## Selecting one of the films with (100) faces that contain oxygen by its ionisation energy

Which of 10 films with (100) faces that contain oxygen has an ionisation energy of 8.70 eV, within 0.20 eV? The ionisation energy is calculated one candidate at a time with PBEsol in VASP.

The following table gives the mean nearest-neighbour distance of every candidate. The values come from earlier calculations.

| candidate | crystal structure | film | mean nearest-neighbour distance (Å) |
|---|---|---|---|
| LaCuTeO(100) | P4/nmm | 10.3 Å | 2.4150 |
| MgZnO2(100) | Pmn2_1 | 4.9 Å | 1.9028 |
| LaScO3(100) | Pnma | 5.8 Å | 2.0718 |
| La2Zn2SbPO2(100) | – | 8 Å, P at the surface | 2.3600 |
| MgSiO3(100) | C2/m | 20.7 Å | 1.7758 |
| HfO2(100) | P4_2/nmc | 10.7 Å | 2.0158 |
| GeSnO4(100) | P-42_1m | 9.2 Å | 1.8980 |
| TaVO4(100) | I-4m2 | 3.9 Å | 1.8932 |
| SnO2(100) | – | 12 Å, O at the surface | 2.0446 |
| SiO2(100) | rutile | 10.5 Å | 1.7429 |

Earlier data on films with (100) faces that contain oxygen show a trend. A larger mean nearest-neighbour distance mostly comes with a lower ionisation energy.

First candidate: LaScO3(100). Result: 5.38 eV.

To bring the value up, a crystal with a smaller mean nearest-neighbour distance is chosen. This is SiO2(100) (1.7429 Å), which gives 8.62 eV.

This meets the target of 8.70 eV. The search ends here.